Calculations with PET-OMAD-S, carried out in UPET 0.3.1 for one candidate after another, are used to find which of 14 crystals that contain carbon has a density of 3.0 g/cm³ within 0.5 g/cm³. Already available for all candidates is the mean atomic mass, listed in the following table.

\begin{tabular}{lrr}
\hline
candidate & structure & mean atomic mass (u) \\
\hline
Hf3TiC4 & Pmmm & 78.92 \\
MoSi7C8 & R3m & 24.29 \\
ZrHf2CN2 & C2 & 81.37 \\
Ta3PC2 & R32 & 99.64 \\
TaGeC2 & P6\_3mc & 69.40 \\
Ta3CN2 & C2/m & 97.15 \\
TaNbCN & R3m & 74.97 \\
HfTa3CN3 & Pm-3m & 96.92 \\
Hf2VCN2 & P3m1 & 74.66 \\
BaC2 & C2/c & 53.78 \\
Ti6C5N & C2/m & 30.11 \\
CO2 & C2/c & 14.67 \\
Ti6C5 & C2/m & 31.57 \\
Si15C & Amm2 & 27.08 \\
\hline
\end{tabular}

Among crystals that contain carbon, a higher mean atomic mass has mostly gone together with a higher density in earlier results, and the search makes use of this.

Calculated first, Ta3PC2 has a density of 12.9 g/cm³. Being too high, the value points to a lower mean atomic mass. Accordingly, Ti6C5N (30.11 u) is calculated next, giving 5.1 g/cm³. With the last value too high, CO2 is taken next, as its mean atomic mass (14.67 u) is lower. The calculation yields 3.2 g/cm³. The crystal sought is therefore this one, found within the tolerance of the target after three runs.